We used the unnamed code with PBEsol to work out which strain along [100] under uniaxial stress gave CaCu2O3 (Pmmn) a transverse strain of -0.54 %, allowing 0.10 % either way. Only the settings -3, -1.5, +1.5 and +3 % are admissible for the calculations.

The first run, at -3 %, gave 1.15 %. Since a crystal that is stretched in one direction usually shrinks across it, and our value was too high, we went to -1.5 % next. It came out at 0.59 %. Joining the last two results with a straight line pointed to about +1.5 % for the target. The run at +1.5 %, the nearest available setting, gave -0.59 %. That was within the tolerance, so we stopped there.